The task is to find, among 11 crystals of space group R-3m that contain oxygen, a crystal with a maximum zone-centre phonon frequency without LO shift of 437.8 cm⁻¹, give or take 9.0 cm⁻¹. Calculations with PBE, carried out in VASP 6.6.1, are made for one candidate after another.

From earlier calculations, we know the mean nearest-neighbour distance of each candidate. The values are collected in the table below.

| candidate | mean nearest-neighbour distance (Å) |
|---|---|
| CuAg3O2 | 1.967 |
| LiInO2 | 2.232 |
| NaCoO2 | 2.050 |
| TiSiO4 | 1.698 |
| Ca3ZnO4 | 2.339 |
| SrCaO2 | 2.490 |
| TaVO4 | 2.079 |
| Li2TaCo3O8 | 1.932 |
| Rb2Sn2O3 | 2.380 |
| CuScO2 | 1.918 |
| InAg3O2 | 2.138 |

In earlier results for crystals of space group R-3m that contain oxygen, a larger mean nearest-neighbour distance has mostly been accompanied by a lower maximum zone-centre phonon frequency without LO shift. We use this trend to decide which of the candidates to examine. The search begins with CuAg3O2, which yields 627.8 cm⁻¹. That result is too high, so a crystal with a larger mean nearest-neighbour distance comes next: LiInO2, whose mean nearest-neighbour distance is 2.232 Å. It gives 472.1 cm⁻¹. The linear estimate based on the two most recent results is a mean nearest-neighbour distance of about 2.290 Å. Ca3ZnO4 comes closest among the remaining crystals, at 2.339 Å, and gives 524.9 cm⁻¹. With Ca3ZnO4, the value moved away from the target rather than toward it. This shows that the mean nearest-neighbour distance is not the only factor, and the search goes on. Being above the target, the result points toward a larger mean nearest-neighbour distance, so we calculate SrCaO2 (2.490 Å) and find 435.0 cm⁻¹. This is within the tolerance around the target of 437.8 cm⁻¹, so the crystal sought has been found.